The aim is to find the pressure at which KLiSn4Cl10 (I422) has a density of 3.757 g/cm³ to within 0.030 g/cm³, using SevenNet-l3i5 in SevenNet 0.13.0. We can carry out calculations at 0, 1.5, 3 and 4.5 GPa, and at no other settings.

A first calculation at 0 GPa yields 3.221 g/cm³. At this stage the value is too low. Given that pressure raises the density, the next setting is 1.5 GPa, at 3.531 g/cm³.

Drawing a straight line through the last two results suggests about 2.6 GPa. The nearest setting we can use is 3 GPa, giving 3.741 g/cm³. That meets the tolerance, and the search finishes after three runs.